We want the maximum atomic spin moment of Fe (bcc) at 2.182 μB, within 0.004 μB, and need the biaxial strain in the (001) plane that gets us there. Method: PBE, program: GPAW 26.7.0. The available settings are limited to -3, -1.5, 0, +1.5 and +3 %, and the answer must be sought among these.

We started at 0 % and got 2.205 μB.

Above target. A second run at -3 % should show the direction. It gives 2.181 μB.

This falls within the tolerance of the target, and the search ends after two runs.